### Picking a candidate from crystals of space group Amm2 by effective electron mass

We are looking among 12 crystals of space group Amm2 for one with an effective electron mass of 0.32 mₑ, give or take 0.03 mₑ. Candidates are calculated one by one with PBEsol in GPAW.

Here is the band gap of each candidate, taken from earlier calculations:

```
candidate   band gap (eV)
BaCaTi2O6             2.1
KLaZr2O6              3.2
MgCd3Se2S2            1.1
BaHf2PbO6             3.6
KYHf2S6               0.6
HfTiPb2S6             0.5
Al4SbAsP2             0.4
Sr2ZrHfO6             3.6
BaSrTe4O12            2.0
Ca2TiSnO6             2.7
KHf2BiO6              3.5
BaCaZr2O6             3.4
```

Within crystals of space group Amm2, the effective electron mass is mostly larger when the band gap is larger, based on earlier results. We lean on that here.

First up is Ca2TiSnO6, with an effective electron mass of 1.38 mₑ. Since the value is too high, we try Al4SbAsP2, which has a smaller band gap of 0.4 eV. Result: 0.28 mₑ. The straight line through the two most recent results hits the target at about 0.5 eV in band gap. Nearest remaining is HfTiPb2S6, at 0.5 eV, giving 0.44 mₑ. No hit this time. With a target of 0.32 mₑ and the rule we searched by, the band gap we need lies between 0.4 eV and 0.5 eV, and none of the untried candidates falls inside it. This is after three runs. The closest value on record is Al4SbAsP2's, 0.28 mₑ.